### Matching a wanted elastic constant C11 within crystals of space group P3m1

Here the goal is an elastic constant C11 of 82 GPa, to within 4 GPa, among 8 crystals of space group P3m1. I did the calculations one by one with Stillinger-Weber in LAMMPS 22 Jul 2025. The table below lists the mean nearest-neighbour distance of every candidate, as known from earlier calculations.

| candidate | mean nearest-neighbour distance (Å) |
|---|---|
| CdHg3Se2S2 | 2.56 |
| Zn3Te2S | 2.50 |
| Hg4Se3S | 2.59 |
| ZnHg2Te3 | 2.71 |
| Zn5CdTeS5 | 2.39 |
| Hg8Te2Se3S3 | 2.60 |
| Zn3TeSeS | 2.46 |
| Zn5CdTe3S3 | 2.46 |

Among crystals of space group P3m1, a larger mean nearest-neighbour distance has mostly gone with a lower elastic constant C11 in earlier results. I relied on that when picking candidates. First I calculated Zn5CdTe3S3 and got 155 GPa. With the value too high, the next candidate is Hg8Te2Se3S3, with a larger mean nearest-neighbour distance (2.60 Å). It yields 74 GPa. Fitting a straight line to the last two results, the target should be at a mean nearest-neighbour distance of roughly 2.59 Å. The closest remaining candidate is Hg4Se3S (2.59 Å), which gives 84 GPa. So this is the crystal I was looking for.